A beginner's guide to choosing among crystals that contain indium by density of states near the Fermi level

Our question: among 10 crystals that contain indium, which one has a density of states near the Fermi level of 0.111 states/eV per atom, to within 0.010 states/eV per atom? Each candidate is calculated separately with vdW-DF-cx in SIESTA. Before these calculations, the crystal structures had been relaxed with a different method, r2SCAN. The table below gives the mean atomic mass of each candidate, which we know beforehand.

| candidate | structure | mean atomic mass (u) |
|---|---|---|
| LaInN2 | P4/mmm | 70.4 |
| In3BP2N2 | P-4m2 | 55.7 |
| In2GeTe2S2 | I-4m2 | 88.8 |
| GaIn3P4 | I-43m | 67.3 |
| AlGaInSb3 | I4mm | 96.1 |
| LuInN2 | P4/mmm | 79.5 |
| AlGaInP3 | I4mm | 50.7 |
| Sc2InB2N5 | Immm | 29.6 |
| In2Ag | I4/mcm | 112.5 |
| AlGaInAs3 | I4mm | 72.7 |

For crystals that contain indium, earlier results suggest that a higher mean atomic mass usually goes with a higher density of states near the Fermi level. This helps us decide which candidate to try.

1. First up is In2GeTe2S2, for which we obtain 0.331 states/eV per atom.
2. To bring the value down toward the target, we try AlGaInP3, with a lower mean atomic mass of 50.7 u. The result is 0.303 states/eV per atom.
3. Too high. The next candidate should have a lower mean atomic mass, so we take Sc2InB2N5, at 29.6 u, and get 0.105 states/eV per atom.

This lies within the tolerance, so the search ends with this crystal.